Calculations with PBE in GPAW were run on one candidate at a time to find which of 13 films that contain antimony had an electron affinity of 4.085 eV, within 0.060 eV. Before these calculations, the structures had been relaxed with PBEsol. Earlier calculations had already given band gap for every candidate. These values are listed below.

```
candidate           crystal structure                     film  band gap (eV)
OsSbSe(010)                    P2_1/c                   12.6 Å           0.21
K3Sb(0001)                   P6_3/mmc                   21.4 Å           0.49
Al3SbAsP(010)                      Cm                    6.1 Å           0.17
Bi3SbTe3Se3(010)                   Cm                    4.2 Å           1.33
Ga3SbAs2(010)                    Imm2                   18.6 Å           0.56
Bi3SbTe4Se2(010)                   Cm                    8.6 Å           0.41
B2SbAs(11-20)                     R3m                    8.9 Å           0.26
Al2Ga3Sb5(100)                   Imm2                    8.7 Å           0.67
Ga2InSb2As(11-20)                P3m1                    4.3 Å           1.25
Al2Ga2SbP2Cl3(100)                  –  10 Å, Sb at the surface           1.35
Li3Sb(110)                      Fm-3m                   11.5 Å           0.88
Sb2O3(001)                       Pccn                    8.1 Å           2.06
Sb2Te2Se(010)                    C2/m                    8.4 Å           0.46
```

Candidates were picked using a trend seen in earlier results for films that contain antimony, where those with a larger band gap mostly showed a smaller electron affinity.

Starting with Li3Sb(110), the result was 3.072 eV.

To bring the value up toward the target, Al3SbAsP(010) was taken next for its smaller band gap of 0.17 eV. The result was 4.961 eV.

The last two results, joined by a straight line, suggested a band gap of about 0.50 eV. The next run was therefore for K3Sb(0001), at 0.49 eV, and gave 1.869 eV.

A straight line through the last two results put the target at a band gap of about 0.26 eV. Of the remaining candidates, B2SbAs(11-20) came nearest, with 0.26 eV, and it gave 4.604 eV.

Since the last result exceeded the target, Sb2Te2Se(010) was tried next, as its band gap of 0.46 eV was larger. It gave 4.045 eV.

This crystal was within the tolerance of the target, and the search ended after five runs.